Which of the crystals of space group P2_1/m has the wanted band gap?

In this exercise we search among 8 crystals of space group P2_1/m for one whose band gap is 6.06 eV within 0.20 eV. Each candidate is calculated in turn with HSE06@PBE in GPAW 26.7.0. The crystal structures used here had been relaxed beforehand with another method, PBE.

We begin with the mean atomic mass, already known for each candidate and collected in the table.

\begin{tabular}{lr}
\hline
candidate & mean atomic mass (u) \\
\hline
LaLuS3 & 82.01 \\
LaLuSe3 & 110.16 \\
Li4H3ClO3 & 10.38 \\
Li4H3IO3 & 18.70 \\
MgSnO2 & 43.75 \\
Li4H3BrO3 & 14.43 \\
Cs6InAs3 & 113.70 \\
LaLuO3 & 72.38 \\
\hline
\end{tabular}

For crystals of space group P2_1/m, earlier results indicate that mean atomic mass and band gap mostly run against each other. A higher mean atomic mass tends to mean a smaller value of band gap, and we let this steer the search.

1. Beginning with Li4H3ClO3, we find 6.41 eV.
2. This is too high, so we turn to a crystal with a higher mean atomic mass: Li4H3IO3, whose mean atomic mass is 18.70 u. It gives 5.45 eV.
3. A linear estimate from the last two points places the target at a mean atomic mass of roughly 13.41 u. We therefore take Li4H3BrO3 (14.43 u), the nearest of those left, and obtain 6.14 eV.

This crystal is therefore the one we were looking for.